Choosing from crystals of space group Pnma that contain iodine on the basis of band gap

This entry seeks a crystal with a band gap of 4.2 eV, within 0.1 eV, among 9 crystals of space group Pnma that contain iodine. Each candidate is calculated in turn with r2SCAN, using VASP. The mean nearest-neighbour distance of each candidate is known from earlier calculations and is listed below.

| candidate | mean nearest-neighbour distance (Å) |
|---|---|
| CsI3 | 3.16 |
| KBaI3 | 3.45 |
| CsPbI3 | 3.34 |
| TlPbI3 | 3.28 |
| CsBaI3 | 3.54 |
| CsGeI3 | 3.12 |
| BiSI | 2.80 |
| BaI2 | 3.54 |
| BiSeI | 2.89 |

For crystals of space group Pnma that contain iodine, earlier calculations indicate that the band gap is mostly larger where the mean nearest-neighbour distance is larger. The selection of candidates follows this trend.

For BiSI, the first candidate, the band gap comes out at 2.2 eV. The value lies below the target, so CsPbI3, whose mean nearest-neighbour distance of 3.34 Å is larger, is calculated next, giving 2.9 eV. The result falls short of the target. The next candidate is therefore CsBaI3, whose mean nearest-neighbour distance is larger at 3.54 Å, and it yields 4.2 eV. As the value meets the target of 4.2 eV within the tolerance, the search ends with this crystal.